**Search for the strain along [001] under uniaxial stress that gives SrSi6N8 (Imm2) a target minimum direct gap**

Sought: the strain along [001] under uniaxial stress at which the minimum direct gap of SrSi6N8 (Imm2) reaches 3.61 eV, within 0.01 eV. This is answered by calculations with PBE+D3 in SIESTA 5.4.2. Relaxation of the structures was done earlier, with r2SCAN, a different method. Calculations are possible at -4.5, -3, -1.5 and 0 % and at no other setting.

First, −3 % is tried, giving 3.69 eV. The value is too high, and the direction to go is not yet clear. A second run at −1.5 % gives 3.65 eV.

A straight line through the last two runs reaches the target at about 0.0 %. The nearest available setting, 0 %, gives 3.61 eV. This is within the tolerance of the target, and the search ends.